Which of 11 crystals that contain germanium has a mean nearest-neighbour distance of 2.358 Å, within 0.030 Å? Calculations with SCAN in GPAW 26.7.0, one candidate at a time, can find out.

Each candidate comes with a known mean atomic mass, shown in the following table.

```
candidate,structure,mean atomic mass (u)
NiPd2PtGe4,Pm,94.64
SiGe,Imm2,50.36
TaGe,P6_3/mmc,126.79
SiGe15,P3m1,69.85
Si3Ge5,P-43m,55.93
Si5Ge4SnC2,Cm,47.81
SiGeO4,F-43m,27.45
SiGe,P-3m1,50.36
SiGeO4,Cmmm,27.45
Si3Ge,R3m,39.22
Ba3Al3SiGe2,R32,74.03
```

A useful pattern holds for crystals that contain germanium in earlier results: a higher mean atomic mass mostly comes with a larger mean nearest-neighbour distance. To begin, NiPd2PtGe4 is calculated. Its mean nearest-neighbour distance is 2.424 Å. Above the target, then. Next in line is Ba3Al3SiGe2, chosen for its lower mean atomic mass of 74.03 u, and it gives 2.859 Å. Here Ba3Al3SiGe2 goes the wrong way, which shows that mean atomic mass is not the whole story. The search continues. Since the value is above the target, SiGeO4 (F-43m) follows, its mean atomic mass of 27.45 u being lower. It returns 1.629 Å. A straight line through the last two results puts the target at a mean atomic mass of about 55.06 u. Of the candidates left, Si3Ge5 comes nearest (55.93 u), and it gives 2.409 Å. Too high, then. Next is SiGe (Imm2), whose mean atomic mass of 50.36 u is lower, and it yields 2.373 Å. This is the crystal the search was looking for, found after five runs.